Search over biaxial strain in the (001) plane for a target density of LuH2 (fluorite)

The aim is to find the biaxial strain in the (001) plane at which LuH2 (fluorite) has a density of 9.650 g/cm³ to within 0.010 g/cm³. Each run is a PBEsol calculation in the unnamed code. Calculations are available only at 0, +0.75, +1.5 and +2.25 %.

The first run, at +0.75 %, gives 9.566 g/cm³. The current value is too low. It is known that stretching a crystal usually lowers its density. Accordingly, 0 % comes next and yields 9.645 g/cm³. The run at 0 % gives 9.645 g/cm³, which is close enough to 9.650 g/cm³. In total, two runs were needed.